This search looks among 9 crystals of three elements for a volume per atom of 10.646 Å³, within 0.500 Å³, calculating one candidate at a time with AM05 in SIESTA. The table lists the mean atomic mass of each candidate, which is already known.

| candidate | mean atomic mass (u) |
|---|---|
| LiTiO2 (R-3m) | 21.7 |
| Cu3SbSe4 (I-42m) | 78.5 |
| Al2NiAg (Heusler) | 55.1 |
| Ca3PbO (Pm-3m) | 68.7 |
| NaAuO2 (Cmcm) | 63.0 |
| LaAlO3 (I4/mcm) | 42.8 |
| TaNb3N4 (C2) | 64.5 |
| ZrGeO4 (Cmmm) | 38.0 |
| Rb2HgF4 (I4/mmm) | 63.9 |

Among crystals of three elements, a higher mean atomic mass has mostly gone with a larger volume per atom in earlier results. The search uses this as a guide.

1. Starting with Al2NiAg, the volume per atom comes out as 13.762 Å³.
2. Too high. Next comes LaAlO3, whose mean atomic mass is lower at 42.8 u, and it gives 10.869 Å³.

That value lies within the tolerance, and the search among crystals ends here after two runs.